### GaSe (R3m): adjusting strain along [11-20] under uniaxial stress to reach a set volume per atom

Task: find the strain along [11-20] under uniaxial stress at which the volume per atom of GaSe (R3m) reaches 25.829 Å³, within 0.010 Å³. Calculations with rVV10 in VASP 6.6.1 answer this. The available settings are -0.8, 0, +0.8 and +1.6 %, and nothing in between can be run.

Run one: −0.8 %, giving 25.617 Å³.

Because stretching a crystal usually gives it more volume, a value that is too low calls for a move toward +0.8 %. There the result is 25.825 Å³. Here the search ends, since the result is within the tolerance.